At which biaxial strain in the (100) plane does the mean nearest-neighbour distance of K2GeSnCl6 (Pm) come to 2.590 Å, within 0.001 Å? Calculations with LAK in VASP answer the question. The data set contains runs at -1.5, -0.75, 0, +0.75 and +1.5 % only.

A first run at −0.75 % returns 2.586 Å.

Because the value is too low and stretching a crystal usually moves its atoms apart, the search chooses +0.75 % next. That run returns 2.596 Å.

A straight line through the two latest runs hits the target at roughly −0.15 %. At 0 %, the nearest available setting, the result is 2.591 Å.

That meets the target: at 0 %, the result is 2.591 Å.